# Finding the biaxial strain in the (001) plane that gives CaPb3 (Cu3Au type) the wanted maximum zone-centre phonon frequency without LO shift

Using CP2K 2026.2 with PBEsol, I searched for the biaxial strain in the (001) plane at which the maximum zone-centre phonon frequency without LO shift of CaPb3 (Cu3Au type) comes to 152.6 cm⁻¹, within 0.4 cm⁻¹. The runs are limited to the following settings: -3, -2, -1 and 0 %.

First run at 0 %: 147.0 cm⁻¹. The value from the first run is too low, and that run used the end setting of the range. So the only settings worth trying are on the opposite side. With −1 % the result is 149.7 cm⁻¹. The last two runs, joined by a straight line, hit the target at roughly −2.1 %. −2 % is the nearest setting I can use, and it gives 152.6 cm⁻¹. Close enough to the target of 152.6 cm⁻¹. Done after three runs.